The goal is a net spin moment per atom of 0.62 μB, within 0.03 μB. The candidates are 12 films with (001) faces. We compute them one by one using WC in GPAW. All structures had already been relaxed with PBEsol. The values here were calculated on those structures.

From earlier calculations, we already know the density of states near the Fermi level of each candidate. Here they are.

| candidate | crystal structure | film | DOS within 0.2 eV of the Fermi level (states/eV per atom) |
|---|---|---|---|
| Co3CuPd(001) | – | 8 Å, Cu at the surface | 1.12 |
| Co3AgPd(001) | – | 8 Å, Ag at the surface | 1.10 |
| CoNi2H3(001) | – | 11 Å, Co at the surface | 0.71 |
| FeGe(001) | P2_13 | 11.5 Å | 0.98 |
| Co3NiPd(001) | – | 8 Å, Ni at the surface | 1.34 |
| AlInCo4Cu2(001) | – | 8 Å, In at the surface | 0.98 |
| Co3Pd2(001) | – | 8 Å, Pd at the surface | 1.16 |
| FeB(001) | Pnma | 7.9 Å | 0.68 |
| MnSi(001) | P2_13 | 8.9 Å | 0.56 |
| Co(001) | fcc | 5.2 Å | 1.45 |
| Fe2Si(001) | I4/mmm | 8.8 Å | 1.01 |
| AlCo2Cu(001) | – | 8 Å, Al at the surface | 1.03 |

Here is a rule of thumb for films with (001) faces. When the density of states near the Fermi level is higher, the net spin moment per atom is mostly larger, too. Earlier results support this, and we use it to choose.

Take Co3CuPd(001) first. It gives 1.12 μB. The value is above the target. Next comes a crystal with a lower density of states near the Fermi level: CoNi2H3(001), at 0.71 states/eV per atom. Its result is 0.27 μB. The value is below the target. Next comes a crystal with a higher density of states near the Fermi level: FeGe(001), at 0.98 states/eV per atom. Its result is 0.64 μB. This is close enough to 0.62 μB. So this crystal is the one we wanted.